Adjusting pressure to reach a specified lattice parameter c in Si5Ge (P3m1)

The aim is to find the pressure at which Si5Ge (P3m1) has a lattice parameter c of 9.445 Å, within 0.005 Å. Each run is a PBEsol calculation in GPAW 26.7.0. Calculations are limited to 0, 1, 2 and 3 GPa.

At 0 GPa, the result is 9.481 Å. The result so far is too high, and pressure usually shortens the lattice parameters. This points to 1 GPa. Result: 9.447 Å. That meets the target of 9.445 Å. Search complete.